The task is to find the pressure at which MgO (rock salt) has a band gap of 4.950 eV, within 0.030 eV, using PBEsol in Elk. Calculations are available only at the following settings: 0, 3, 6 and 9 GPa.

At 0 GPa, the first run yields 4.613 eV.

Because the first setting lay at the limit of the range and the value came out too low, only one side is left to search. The run at 6 GPa gives 4.960 eV. The result meets the target of 4.950 eV within the tolerance, so no further run is needed. The search took two runs.